The question is which of 9 crystals of space group P1 that contain nitrogen has an electronic permittivity of 4.925, within 0.060. The electronic permittivity is calculated with r2SCAN in the unnamed code, for one candidate at a time. The table below lists the band gap of each candidate. These values come from earlier calculations.

| candidate | band gap (eV) |
|---|---|
| SiGe3N4O2 | 3.91 |
| Zn4Si3GeN8 | 3.23 |
| Ti3GeN4O2 | 2.65 |
| Si9Ge3N16 | 4.56 |
| Mg4Si2GeSnN8 | 3.32 |
| Si2GeN4 | 4.33 |
| Zn4SiGe3N8 | 2.43 |
| TiGe3N4O2 | 3.30 |
| Si3GeN4O2 | 4.89 |

Earlier work on crystals of space group P1 that contain nitrogen gives a rule. A larger band gap mostly means a lower electronic permittivity. The search follows this rule.

The search starts with SiGe3N4O2. It gives 3.655.

This falls short of the target. The next crystal, Zn4SiGe3N8, has a smaller band gap of 2.43 eV. Its result is 5.142.

A straight line through the last two results puts the target at a band gap of about 2.65 eV. Of the candidates left, Ti3GeN4O2 comes nearest, at 2.65 eV. It gives 5.078.

On a straight line through the last two points, the target lies at a band gap of about 3.18 eV. Zn4Si3GeN8, with 3.23 eV, is nearest among those left. Its result is 4.774.

The search ended without a match. From the results so far and the search rule, the wanted crystal should have a band gap between 2.65 eV and 3.23 eV. None of the untried candidates lies in that range. The closest result was that of Zn4Si3GeN8, with 4.774.